A minimum direct gap of 2.9 eV, within 0.2 eV, is the target for a search among 10 crystals that contain carbon. The calculations use HSE06+D3(BJ) in VASP, one candidate after another. Before these calculations, the structures had been relaxed with PBEsol. The mean atomic mass of the candidates, known in advance, is listed below.

| candidate | structure | mean atomic mass (u) |
|---|---|---|
| GePbC2 | P-4m2 | 76.0 |
| MgGeCS | Pmm2 | 35.3 |
| SnPbC2 | P-4m2 | 87.5 |
| SiC | wurtzite | 20.0 |
| SiPbC2 | P-4m2 | 64.8 |
| In2CS | R3m | 68.4 |
| LaCO | C2/m | 55.6 |
| SiC | R3m | 20.0 |
| ZnGeCS | Pmm2 | 45.5 |
| Al4C3 | R-3m | 20.6 |

Among crystals that contain carbon, a higher mean atomic mass has mostly gone with a smaller minimum direct gap in earlier results, and the search uses this as a guide.

The calculation for ZnGeCS comes first and yields 1.8 eV. The result is too low. A crystal with a lower mean atomic mass follows, MgGeCS at 35.3 u, and gives 1.5 eV. The result for MgGeCS moved away from the target, against the rule of thumb, so the mean atomic mass is not all that counts. To raise the result, a crystal with a lower mean atomic mass is taken: SiC (wurtzite) (20.0 u). Its result is 5.1 eV. The value is too high. With a higher mean atomic mass of 20.6 u, Al4C3 is next and gives 2.9 eV. The result lies within the tolerance, so this crystal is the one sought. The search took four runs.